Which of 13 crystals of space group P-4m2 that contain lead has a lattice parameter a of 4.7847 Å, within 0.0500 Å? The lattice parameter a is calculated with r2SCAN in GPAW, one candidate at a time. Already available for each candidate is its mean atomic mass, as follows.

```
candidate    mean atomic mass (u)
GePb4C3                    117.18
Ge3Pb                      106.27
Ca3Hf3Pb2C2                109.41
LaCeCd3Pb3                 154.73
SiPb2C                     113.62
ZnPbSe2                    107.63
Pb2SeS                     131.36
SiPb3                      162.42
CdPbSe2                    119.39
CdPbS2                      95.93
SiPbC2                      64.83
GePbC2                      75.96
SiGe2Pb                     95.14
```

Earlier results for crystals of space group P-4m2 that contain lead show that those with a higher mean atomic mass mostly have a larger lattice parameter a, and this guides the choice.

The first calculation, for SiPbC2, gives 3.3666 Å. That lies below the target. Choosing a higher mean atomic mass leads to LaCeCd3Pb3, at 154.73 u, which gives 4.7579 Å. It is therefore the crystal that was sought, and no further candidates need checking.